# Which biaxial strain in the (100) plane brings the mean nearest-neighbour distance of Zr3Ru2WSi3 (Amm2) to a set value

We look for the biaxial strain in the (100) plane that brings the mean nearest-neighbour distance of Zr3Ru2WSi3 (Amm2) to 2.5977 Å, allowing a deviation of 0.0006 Å. The runs are PBE calculations carried out in SIESTA. Calculations are available only at 0, +0.5, +1 and +1.5 %, so the answer has to be chosen from among these settings.

The search opens with a run at 0 %, which gives 2.5945 Å. We know that stretching a crystal usually moves its atoms apart. With the value so far too low, this tells us to continue with +1 %, and that run yields 2.6016 Å. On a straight line through the last two points, the target lies at about +0.45 %. The closest setting we can use is +0.5 %, and there the result is 2.5980 Å. This is within the tolerance, so the search ends here after three runs.

For reference, all of these runs are collected in the following table in the order they were made.

```
strain (%),mean nearest-neighbour distance (Å)
0,2.5945
1,2.6016
0.5,2.5980
```